Calculations with r2SCAN in the unnamed plane-wave code are carried out at several settings of share of P replaced by N in order to determine where the density of GaP (R-3m) reaches 5.2 g/cm³, within 0.1 g/cm³. Runs can be carried out at 0, 16.7, 66.7, 83.3 and 100 % only.

The search begins at 0 %, where the result is 4.1 g/cm³.

At the extreme setting used first, the computed value is too low. The remaining settings lie on a single side, and 66.7 % is taken next. It gives 5.2 g/cm³. As this lies within the tolerance, the search terminates here.